Here is how I found the strain along [100] under uniaxial stress at which W3MoO12 (Cm) has a uniaxial stress of -2.04 GPa, to within 0.30 GPa. All runs were done with PBEsol in VASP 6.6.1. Bear in mind that the calculations can be set up at -2.4, -1.2, +1.2 and +2.4 % and at no other settings.

I started at +1.2 % and got 1.82 GPa. Since the value was too high and more stretching needs more tensile stress, the sensible next step was -1.2 %. It gave -2.08 GPa. Since this lies within the tolerance, the search was complete after two runs.